Protocol: finding a chosen density within a set of crystals of space group P-4m2

The density is to be calculated with PBEsol in VASP, one crystal at a time, until one of 16 crystals of space group P-4m2 is found with a value of 5.4 g/cm³, within 0.2 g/cm³.

For every candidate, the mean atomic mass is known in advance:

```
candidate	mean atomic mass (u)
LiNiO2	24.41
AlPN2	21.49
CeIn3Cd2Rh	116.04
NbAsO4	38.64
AlGa2AsP4	45.66
Sc2MnFeSi2	42.81
In2Ag2SnSb	114.31
ScZnGaC2	40.82
ZrTi3Se8	72.22
KInSe2	77.97
Y2MnCoPb2	117.68
Li2FeTe2	64.98
GaAgTe2	108.20
ZrSiO4	30.55
TiMoS4	45.34
MnTlCuN2	70.18
```

In earlier results for crystals of space group P-4m2, those with a higher mean atomic mass mostly also had a higher density. This trend is used to decide which candidate to try next.

CeIn3Cd2Rh is calculated first, and its density is 8.5 g/cm³. The result lies above the target, which points to a lower mean atomic mass. The next candidate is AlGa2AsP4, with 45.66 u, and it gives 3.6 g/cm³. A linear estimate from the last two results places the target near a mean atomic mass of 71.51 u. The closest remaining candidate is ZrTi3Se8, with 72.22 u, which yields 5.3 g/cm³. This crystal is the one that was looked for, so the search ends here.